The aim is to find the share of Sb replaced by P at which BSb (zinc blende) has a mean nearest-neighbour distance of 1.9935 Å (tolerance 0.0200 Å). Calculations were run with LDA in VASP 6.6.1. The available settings are limited to 0, 25, 50, 75 and 100 %.

The first run, at 50 %, gives 2.0547 Å.

This is too high, and a single run does not show which direction to take, so a second run is made at 0 %. It gives 2.2535 Å.

Drawing a straight line through the last two results puts the target near 65 %. At 75 %, the nearest setting available, the value is 2.0061 Å.

At 75 %, with 2.0061 Å, the target of 1.9935 Å is met. The search took three runs.